**Matching a required effective hole mass within a set of crystals of space group Cm that contain germanium**

Calculations with r2SCAN in the unnamed plane-wave code were run one candidate at a time to find which of 8 crystals of space group Cm that contain germanium gives an effective hole mass of 0.154 mₑ within 0.030 mₑ.

The table below records the minimum direct gap of each candidate, as obtained in earlier calculations.

| candidate | minimum direct gap (eV) |
|---|---|
| Si5Ge3 | 1.051 |
| SiGeSnN4 | 1.613 |
| Si3Ge11 | 1.079 |
| Sc2Ge2Te4Se | 1.169 |
| ZrHfGe2O8 | 4.740 |
| Si2Ge3Sn | 0.421 |
| SiGe3Sn2N8 | 1.612 |
| SiGe11 | 0.493 |

Among crystals of space group Cm that contain germanium, earlier data showed minimum direct gap and effective hole mass mostly rising together: a larger minimum direct gap usually meant a larger effective hole mass. Candidates were picked accordingly.

The initial candidate, SiGeSnN4, yielded an effective hole mass of 0.663 mₑ.

The value was above the target. Si5Ge3 followed, with a smaller minimum direct gap of 1.051 eV, and yielded 0.161 mₑ.

This crystal satisfied the criterion, and the search was closed.